For InCuO2 (R-3m), the pressure giving a volume per atom of 13.7 Å³ within 0.1 Å³ is sought by calculation (PBE, VASP 6.6.1). Runs can be set up at 0, 1.5, 3 and 6 GPa. Intermediate settings are not possible.

Starting at 0 GPa, the result is 14.3 Å³. With the value too high, 1.5 GPa is taken next, since pressure lowers the volume per atom. Obtained: 14.1 Å³. Not yet far enough. Continuing in the same direction to 3 GPa gives 13.9 Å³. Still short of the target. Next run further on, at 6 GPa: 13.6 Å³. The target was 13.7 Å³, and this result is within tolerance. Done. By interpolation between the runs, the exact value 13.7 Å³ corresponds to about 5.00 GPa.